Sought: the biaxial strain in the (10-10) plane that gives SiGe (P-6m2) a density of 4.09 g/cm³ ± 0.01 g/cm³. Method: PBEsol. Program: Quantum ESPRESSO. Calculations are available only at -3.6, -2.4, -1.2 and 0 %.

Run 1: 0 %, result 3.94 g/cm³. It is known that stretching a crystal usually lowers its density. As the value so far is too low, the search continued with -2.4 %. The result was 4.08 g/cm³. At -2.4 %, with 4.08 g/cm³, the target of 4.09 g/cm³ is met after two runs.